Given 13 crystals of three elements, we look for one whose formation energy equals -1.19 eV/atom within 0.07 eV/atom, calculating candidates one by one with PBE in the unnamed code. The table lists the mean nearest-neighbour distance of every candidate, taken from earlier calculations.

| candidate | mean nearest-neighbour distance (Å) |
|---|---|
| Na5In3O4 (P2) | 2.149 |
| LiNbS3 (R3c) | 2.364 |
| Cu6SeS5 (P3m1) | 2.243 |
| SiGe3O8 (P2/m) | 1.854 |
| In4SbAs3 (P3m1) | 2.703 |
| PdPtF6 (R-3) | 2.011 |
| CoNiO3 (R3c) | 1.902 |
| TaVO5 (Pm) | 1.823 |
| Al2CoRu (Heusler) | 2.541 |
| K2BaSi4 (Ima2) | 2.805 |
| LaAl3Pt (I4mm) | 2.642 |
| AlAgSe2 (I-42d) | 2.488 |
| HfTaSi2 (Pmmm) | 2.656 |

The choice is guided by a trend seen in earlier results for crystals of three elements: a larger mean nearest-neighbour distance mostly comes with a higher formation energy.

For LiNbS3, the first candidate, the calculation gives -0.94 eV/atom. The result exceeds the target. We therefore choose Cu6SeS5, whose mean nearest-neighbour distance is smaller (2.243 Å), and obtain -0.19 eV/atom. The result for Cu6SeS5 moved away from the target, against the rule of thumb. The mean nearest-neighbour distance is therefore not the only factor. The search continues. With the value too high, a candidate with a smaller mean nearest-neighbour distance follows. SiGe3O8, whose mean nearest-neighbour distance is 1.854 Å, gives -1.82 eV/atom. The line through the two most recent results reaches the target near a mean nearest-neighbour distance of 2.004 Å. We take PdPtF6 (2.011 Å) and obtain -1.22 eV/atom. The condition is satisfied, and the search is complete after four runs.